The search concerns TiAl2 (Cmmm): which strain along [100] under uniaxial stress gives a minimum optical phonon frequency of 183.48 cm⁻¹, within 1.00 cm⁻¹? It is carried out with MEAM in LAMMPS 22 Jul 2025. Only the settings -2.4, -1.2, 0, +1.2 and +2.4 % can be used for runs.

At 0 %, the first result is 180.95 cm⁻¹. The value is too low, and the direction to go is not yet clear. A second run at -1.2 % gives 187.14 cm⁻¹. No setting meets the target. The results for the neighbouring settings -1.2 % and 0 % bracket 183.48 cm⁻¹, yet both fall outside the tolerance. 0 % comes closest, at 180.95 cm⁻¹. A straight line between the two results reaches the target near -0.5 %.